The task is to find, among 11 crystals that contain aluminium, the one with a shear modulus of 118.0 GPa within 3.0 GPa. Calculations with PET-OMat-S in UPET treat the candidates one by one. Each candidate already has a calculated mean nearest-neighbour distance from earlier work, listed here:

| candidate | mean nearest-neighbour distance (Å) |
|---|---|
| NbAl3Ni2 (P4/mmm) | 2.55 |
| YScAlN3 (C2/m) | 2.16 |
| Al2GaInSb4 (P-42m) | 2.73 |
| Al3AsP2 (I-4m2) | 2.41 |
| MgAl3B8 (Fmmm) | 1.95 |
| Al2GaIn2P5 (Imm2) | 2.42 |
| Al2Pt (I4/mcm) | 2.64 |
| Al4CuRh5 (P4/mmm) | 2.56 |
| Al2GaInAsP3 (Pmm2) | 2.41 |
| Al6CoNiCu2 (P3m1) | 2.43 |
| LuAlN2 (P4/mmm) | 2.24 |

The search relies on a trend from earlier results for crystals that contain aluminium: where the mean nearest-neighbour distance is larger, the shear modulus is mostly lower.

Al2GaIn2P5 comes first and gives 40.2 GPa.

Too low. A candidate with a smaller mean nearest-neighbour distance follows, namely MgAl3B8 at 1.95 Å, and yields 118.9 GPa.

The search ends here, after two runs, with this crystal as the answer.